We search 13 crystals of space group Cm for a formation energy of -0.605 eV/atom, allowing 0.080 eV/atom. The candidates are calculated one after another with PBEsol, using Quantum ESPRESSO 7.5. From earlier calculations we know the volume per atom of each candidate. These values are collected below.

```
candidate	volume per atom (Å³)
Ga2In2SbAs3	26.936
Zr4HfV2N7	10.839
TlGeI2Br	38.700
Sc2GaInN4	11.100
MgZn2O3	11.826
Sc2AlGa3P3N3	15.902
Y2AlGa3N6	13.009
Al4AsP3	21.010
ZrTiPb2O6	13.590
SiPb2C	22.974
MgZn2Cd2HgO6	13.989
Al4SbAsP2	22.965
CoNi2Cu3	10.894
```

The choice is guided by earlier results for crystals of space group Cm, in which a larger volume per atom mostly comes with a higher formation energy. Our first choice is MgZn2Cd2HgO6, and its formation energy is -1.279 eV/atom. The value falls short of the target, which points to a crystal with a larger volume per atom. Al4AsP3 has 21.010 Å³, and its calculation gives -0.538 eV/atom. This crystal meets the target of -0.605 eV/atom within the tolerance, so it is the one we wanted.